The goal: among 11 crystals that contain tellurium, find an effective electron mass of 0.198 mₑ. Within 0.009 mₑ is fine. The effective electron mass comes from HSE06, run in VASP, candidate by candidate. The geometries here were relaxed with PBEsol first. These calculations used them as they were. Each candidate has a known minimum direct gap from earlier calculations. They are listed below.

| candidate | structure | minimum direct gap (eV) |
|---|---|---|
| Pb4Te2SeS | Cm | 1.4 |
| ZnCd3Te4 | P-43m | 1.7 |
| Cd4Te2SeS | Cm | 1.4 |
| Mg2ZnPbTe4 | Cm | 2.2 |
| Tl2HgSiTe4 | I-42m | 0.9 |
| Cd6TeS5 | P31m | 2.0 |
| Zn4Te2SeS | Cm | 1.9 |
| Mg2ZnCdTe4 | Cm | 2.4 |
| Mg2ZnHgTe4 | Cm | 1.8 |
| Hg6TeS5 | P31m | 0.3 |
| Zn6TeS5 | P31m | 3.0 |

For crystals that contain tellurium, a larger minimum direct gap mostly goes with a larger effective electron mass. That is what earlier results show. So it guides our choice.

The first run is ZnCd3Te4, and it gives 0.106 mₑ.

That's below the target. We go for a larger minimum direct gap: Mg2ZnCdTe4, with 2.4 eV. Result: 0.164 mₑ.

A linear estimate from the last two results says: minimum direct gap near 2.8 eV. The nearest candidate left is Zn6TeS5, with 3.0 eV. Result: 0.199 mₑ.

That matches 0.198 mₑ. This is the one. It took three runs.